For SiC (zinc blende), I'm looking for the share of Si replaced by Sn that gives a Poisson's ratio of 0.2704 ± 0.0080, using MACE-MPA-0+D3(BJ) in MACE 0.3.16. The settings we could run are 0, 25, 50, 75 and 100 %. Nothing in between was computed.

Run 1 at 0 % comes out at 0.2086. The value from the first run is too low, and that run used the end setting of the range. So the only settings worth trying are on the opposite side. With 25 % the result is 0.2418. The last two runs, joined by a straight line, hit the target at roughly 47 %. 50 % is the nearest setting I can use, and it gives 0.2650. This one is inside the tolerance, and the search ends with three runs.